Goal: a lattice parameter c of 5.634 Å (tolerance 0.009 Å) for Ga2O3 (C2/m), by adjusting the share of Ga replaced by Al. Method: PBEsol in VASP 6.6.1. Calculations can be carried out at 0, 25, 50, 75 and 100 % and at no other setting.

Starting point: 50 %, result 5.718 Å. The value is above the target. To find the direction, I tried 75 %, which gave 5.681 Å. The direction was right, the step too small. At 100 % I obtained 5.637 Å. The result lies within the tolerance of the target, so no further runs are needed.